For ZnSn4S5 (I4/mmm), the volume per atom should reach 21.867 Å³, within 0.100 Å³. The pressure needed is found with rev-vdW-DF2 in VASP 6.6.1. Calculations are available only at 0, 1.5, 3 and 4.5 GPa.

A first run at 3 GPa yields 22.399 Å³. 4.5 GPa comes next and gives 21.850 Å³. It was chosen because the value so far is too high and pressure lowers the volume per atom.

That lies close enough to the target of 21.867 Å³, and the search stops here. Interpolating between the runs gives about 4.45 GPa for exactly 21.867 Å³.